**Looking for the share of Te replaced by Ge that gives CdTe (wurtzite) the wanted lattice parameter a**

At which share of Te replaced by Ge does the lattice parameter a of CdTe (wurtzite) come to 4.6017 Å, give or take 0.0080 Å? We answer this with r2SCAN+rVV10 runs in the unnamed code. The available settings are limited to 0, 5.56, 12.5 and 25 %, and the answer must be sought among these.

First run at 25 %: 4.4413 Å.
First run was at the edge of the available settings, and the value fell short. That leaves only settings on one side to try. Running 5.56 % next: 4.5539 Å.
That moved toward the target but fell short, so a run further on at 0 % gives 4.6018 Å.
This falls within the tolerance of the target, and the search ends after three runs.
By interpolation between runs, 4.6017 Å exactly would sit at about 0.01 %.

To keep track, the runs just described are listed here in the order they were made.

| share replaced (%) | a (Å) |
|---|---|
| 25 | 4.4413 |
| 5.56 | 4.5539 |
| 0 | 4.6018 |